Finding the biaxial strain in its plane that gives Bi2S3 (single layer) the wanted ionisation energy

The question here is what biaxial strain in its plane brings the ionisation energy of Bi2S3 (single layer) to 6.399 eV, to within 0.006 eV. Calculations with HSE06 in VASP answer it. All structures come from an earlier relaxation with r2SCAN. For this check, the available settings are -2, -1, 0, +1 and +2 %, so the answer has to come from one of those.

First run at 0 %: 6.424 eV.

That's too high, and one run doesn't show which way to go, so the next is at −1 %. It gives 6.398 eV.

That meets the target of 6.399 eV within the tolerance. The search is finished.

If one wanted exactly 6.399 eV, interpolation points to about −0.96 %.